The target is a volume per atom of 25.86 Å³ for PbCl2 (Pnma), with a tolerance of 0.05 Å³. The setting varied is biaxial strain in the (010) plane. Each run is a PBEsol calculation in VASP. Only 0, +1.2, +2.4 and +3.6 % can be used as settings.

Starting at 0 % gives a value of 25.55 Å³. The value so far is too low. It is known that stretching a crystal usually gives it more volume. The next setting is therefore +2.4 %. It gives 26.22 Å³. A straight line through the last two runs reaches the target at about +1.1 %. The nearest available setting is +1.2 %. It gives 25.87 Å³. That is within the allowed distance from 25.86 Å³. The search is complete.

Each run from the text above appears in the following table. Rows follow the order of the runs.

<table>
<tr><th>strain (%)</th><th>volume per atom (Å³)</th></tr>
<tr><td>0</td><td>25.55</td></tr>
<tr><td>2.4</td><td>26.22</td></tr>
<tr><td>1.2</td><td>25.87</td></tr>
</table>